### Screening films with (11-20) faces for a target ionisation energy

The goal is to find, among 10 films with (11-20) faces, a crystal with an ionisation energy of 4.825 eV. A deviation of 0.050 eV is accepted. The ionisation energy of each candidate is computed separately with r2SCAN in VASP. The geometries used here come from an earlier relaxation with PBE.

The table below gives the band gap of each candidate, taken from earlier calculations.

| candidate | crystal structure | film | band gap (eV) |
|---|---|---|---|
| MgTe(11-20) | wurtzite | 11.5 Å | 3.23 |
| Al2Ga3P5(11-20) | R3m | 7.8 Å | 1.63 |
| GaAlSb2(11-20) | R3m | 8.8 Å | 0.94 |
| GaInTe2(11-20) | R-3m | 4.3 Å | 0.82 |
| Mg2AsI(11-20) | R3m | 11.2 Å | 1.65 |
| LiMgH3(11-20) | R3c | 7.4 Å | 3.47 |
| Al2CO(11-20) | P-6m2 | 6.9 Å | 2.64 |
| Mg2SeS(11-20) | R3m | 8.3 Å | 3.50 |
| Sc2CS(11-20) | P3m1 | 5.7 Å | 1.29 |
| AlIn4As4P(11-20) | R3m | 6.4 Å | 0.81 |

The choice of candidates follows a trend seen in earlier results for films with (11-20) faces. In these, a larger band gap usually comes with a higher ionisation energy.

Candidate one is Sc2CS(11-20). Its calculated ionisation energy is 3.574 eV. The target is higher than this result. A candidate with a larger band gap is therefore chosen. MgTe(11-20), at 3.23 eV, gives 6.164 eV. Too high, so we move to a smaller band gap. The candidate is Al2Ga3P5(11-20), at 1.63 eV. The calculation yields 5.806 eV. The search does not find the wanted crystal. Its band gap is expected between 1.29 eV and 1.63 eV, according to the results and the guiding rule. No untried candidate has a band gap in that interval. The best result so far belongs to Al2Ga3P5(11-20), with 5.806 eV. This conclusion rests on three runs in total.